# The Fermi velocity of crystals of space group R-3m and the choice of a candidate

Which of 15 crystals of space group R-3m has a Fermi velocity of 2.77 ×10⁵ m/s, within 0.20 ×10⁵ m/s? The Fermi velocity is calculated with PBE in CP2K, one candidate at a time.

Values of mean nearest-neighbour distance from prior calculations are available for all candidates:

| candidate | mean nearest-neighbour distance (Å) |
|---|---|
| MgAg | 2.937 |
| NbMn | 2.596 |
| Ta2CS | 2.304 |
| AlHgO2 | 2.175 |
| TiTaGe2 | 2.603 |
| V2N | 2.000 |
| ZnPbTe2 | 3.025 |
| ZrTaGe2 | 2.662 |
| TiVC2 | 2.110 |
| AgPt | 2.819 |
| TaAgAs2 | 2.725 |
| ZrNbC2 | 2.274 |
| HfTiGe2 | 2.640 |
| Ti2CO | 2.130 |
| TaMo | 2.758 |

Previous calculations on crystals of space group R-3m show a tendency for the Fermi velocity to be higher when the mean nearest-neighbour distance is larger, and this informs the selection.

1. The search begins with NbMn. Its Fermi velocity is calculated as 4.49 ×10⁵ m/s.
2. This is too high, so a crystal with a smaller mean nearest-neighbour distance is taken next: Ta2CS, whose mean nearest-neighbour distance is 2.304 Å. It gives 5.58 ×10⁵ m/s.
3. With Ta2CS, the value moved the wrong way, despite the guide. The mean nearest-neighbour distance does not account for everything, and further candidates are calculated. Since the result is too high, TiVC2 is chosen next for its smaller mean nearest-neighbour distance of 2.110 Å. The result is 4.01 ×10⁵ m/s.
4. The value lies above the target. The next candidate has a smaller mean nearest-neighbour distance: V2N, at 2.000 Å, which gives 2.90 ×10⁵ m/s.

The crystal therefore meets the requirement, and the search stops after four runs.